### Finding the biaxial strain in the (001) plane that gives InCuGeSe4 (I-4) the wanted volume per atom

The question addressed here is at which biaxial strain in the (001) plane the volume per atom of InCuGeSe4 (I-4) reaches 24.997 Å³, within 0.040 Å³, and calculations with SevenNet at the SevenNet-0+D3(BJ) level are used to answer it. Calculations are available only at -2, -1, 0, +1 and +2 %, so the answer has to be drawn from these settings.

The opening run is made at 0 % and returns 24.808 Å³. The result so far was too low, and since stretching a crystal usually gives it more volume, the next run used +2 %, which gave 25.151 Å³. The last two results, joined by a straight line, point to a setting of about +1.1 %. The nearest one, +1 %, gives 24.984 Å³. This value is within the tolerance of the target, so no further runs were needed, and the search was complete after three runs.